Looking for the right maximum atomic spin moment among crystals that contain vanadium

Here we have 8 crystals that contain vanadium, and we want the one whose maximum atomic spin moment is 1.801 μB, within 0.060 μB. We'll compute maximum atomic spin moment candidate by candidate with HSE06 in the unnamed code. Earlier calculations give us the mean nearest-neighbour distance for each candidate, listed here:

```
candidate  structure  mean nearest-neighbour distance (Å)
V2Zn5Pt         C222                                 2.70
TiVO4           Pnc2                                 1.87
VSnO4           Cmmm                                 1.94
VPt        CsCl type                                 2.71
VPbO2           R-3m                                 2.15
VSnO2           R-3m                                 2.11
MgVO2           C2/m                                 2.09
VO2         P4_2/mnm                                 1.90
```

For crystals that contain vanadium, a larger mean nearest-neighbour distance has mostly gone with a larger maximum atomic spin moment in earlier results, so that's a useful guide here.

First up is VO2: 0.891 μB. This is too low. A crystal with a larger mean nearest-neighbour distance is next. This is VPbO2, with a mean nearest-neighbour distance of 2.15 Å. It gives 1.700 μB. Since the result is below the target, we pick V2Zn5Pt with its larger mean nearest-neighbour distance of 2.70 Å. That gives 2.252 μB. Think of it as a window on mean nearest-neighbour distance, from 2.15 Å up to 2.70 Å. The results so far, together with the rule behind the search, say the crystal for 1.801 μB belongs in there. No candidate we still have untried is inside the window. VPbO2 is the closest, with 1.700 μB.